This section describes how I searched 13 crystals that contain arsenic for a band gap of 2.12 eV (within 0.20 eV), computing the band gap for each candidate in turn with G0W0@PBE in VASP 6.6.1. The structures used here are those obtained from an earlier relaxation with r2SCAN.

The following table lists the mean atomic mass of each candidate, which was known before the search.

```
candidate     structure  mean atomic mass (u)
AlGa4As5            I-4                 68.05
AlInAs2             R3m                 72.91
CoAsS             P2_13                 55.30
AlGa2SbAs2         Imm2                 73.01
Bi3AsSe3            R3m                134.11
Ca3AsBr3          Pm-3m                 62.12
B3AsO6               C2                 20.33
Al5GaSbAs3P2         Cm                 51.09
Tl3AsSe2S            Cm                125.44
LiAsF6              R-3                 24.48
Ga4InAs5            I-4                 76.83
Al2GaAsP2          Imm2                 43.43
AlGa2AsP2          P3m1                 50.55
```

Earlier results for crystals that contain arsenic show that those with a higher mean atomic mass mostly have a smaller band gap. I used this to guide the choice of the next candidate. For the first candidate, Al5GaSbAs3P2, the calculation gives 1.64 eV. Because this is too low, I picked Al2GaAsP2 next, with a lower mean atomic mass (43.43 u). The calculation yields 2.02 eV. The search therefore ends here, with this crystal as the one sought.